One of 10 crystals that contain carbon with a Debye temperature of 563 K, within a tolerance of 10 K, is sought. The candidates are calculated in turn with LDA, using GPAW. The table below lists the mean nearest-neighbour distance of the candidates, as obtained in earlier calculations.

| candidate | structure | mean nearest-neighbour distance (Å) |
|---|---|---|
| ZrTaCN | P4/mmm | 2.23 |
| NbC | rock salt | 2.21 |
| HfC | rock salt | 2.29 |
| TiTaC2 | P4/mmm | 2.17 |
| Si3SnC4 | P-43m | 1.93 |
| ZrC | rock salt | 2.32 |
| HfTaC2 | P4/mmm | 2.24 |
| Ge5C3 | P-43m | 2.07 |
| GeC | rock salt | 2.16 |
| GeSiC2 | P-4m2 | 1.91 |

The selection makes use of the observation, from earlier results for crystals that contain carbon, that a larger mean nearest-neighbour distance is mostly accompanied by a lower Debye temperature. The calculation is first performed for GeSiC2, yielding a Debye temperature of 892 K. Since the value exceeds the target, a candidate with a larger mean nearest-neighbour distance is chosen, namely HfC (2.29 Å). The calculation yields 556 K. With this, the crystal that was sought has been found.